We're looking through 12 crystals of three elements for a longitudinal speed of sound of 4.146 km/s, with a tolerance of 0.200 km/s. The longitudinal speed of sound of each candidate is calculated with SevenNet-l3i5 in SevenNet 0.13.0 as we go.

The table gives the mean atomic mass for all the candidates, known beforehand.

| candidate | mean atomic mass (u) |
|---|---|
| Ca3MnO4 (P4/mmm) | 29.90 |
| NiRuGe2 (P4/mmm) | 76.26 |
| HfRu2W (Pmmm) | 141.12 |
| Cd6TeS5 (P3m1) | 80.20 |
| NiCu5Sn2 (Pmm2) | 76.73 |
| Si2CO6 (C2) | 18.24 |
| GaIn3N4 (P3m1) | 58.78 |
| ZrNiO3 (R3c) | 39.58 |
| CdHg4S5 (Imm2) | 107.51 |
| TaWC (P3m1) | 125.60 |
| Tl3As5O9 (P31m) | 66.57 |
| Sc3AlO6 (R3) | 25.78 |

We can lean on earlier results here. For crystals of three elements, a higher mean atomic mass mostly comes with a lower longitudinal speed of sound. Our first calculation is for GaIn3N4, which comes to 5.646 km/s. The result exceeds the target, and the search turns to a higher mean atomic mass. The choice is NiCu5Sn2, at 76.73 u, which yields 4.108 km/s. This is the crystal that meets 4.146 km/s, and we stop.